Matching a target Debye temperature within a set of crystals of space group Fm-3m

The task is to find, among 8 crystals of space group Fm-3m, a crystal with a Debye temperature of 362.0 K, within 8.0 K. Each candidate is calculated in turn with PBEsol in VASP 6.6.1. The candidates and their mean atomic mass, which is known in advance, are as follows.

| candidate | mean atomic mass (u) |
|---|---|
| Cs2WCl6 | 73.6 |
| VCr3 | 51.7 |
| ZnWPb2O6 | 76.0 |
| Ca2OsH6 | 30.7 |
| Ba2BiPO6 | 61.1 |
| Cd6Mo | 110.1 |
| Sr2TiPbO6 | 52.6 |
| KBa2BrO6 | 49.0 |

Earlier results for crystals of space group Fm-3m show that those with a higher mean atomic mass mostly have a lower Debye temperature. We use this to guide the choice.

We start with ZnWPb2O6, whose Debye temperature comes out as 322.4 K.

That is too low, so the next candidate should have a lower mean atomic mass: Cs2WCl6, with 73.6 u. It gives 132.9 K.

The rule of thumb does not hold for Cs2WCl6, whose result moved away from the target. Other factors besides the mean atomic mass matter, so we carry on. We need to go up, so we try a lower mean atomic mass: Ca2OsH6 at 30.7 u, which gives 450.4 K.

The last two results, joined by a straight line, call for a mean atomic mass of about 42.6 u. We take KBa2BrO6, the nearest remaining match at 49.0 u, and get 360.9 K.

That matches the target of 362.0 K, so this is the crystal we were looking for, found after four runs.